Required pressure for a target change in volume per atom in HfTe2 (CdI2 type)

Task: find the pressure at which the change in volume per atom of HfTe2 (CdI2 type) reaches −8.7 %, within 0.5 %. Calculations use PBE+D3(BJ) in VASP. We can run at 2, 4, 6 and 8 GPa and at no other setting.

Start at 2 GPa. Result: −5.0 %. Too high on the first run, which used an end setting. The remaining settings all lie on one side. Next: 4 GPa. Result: −8.6 %. That meets the target of −8.7 % within the tolerance. No further runs are needed.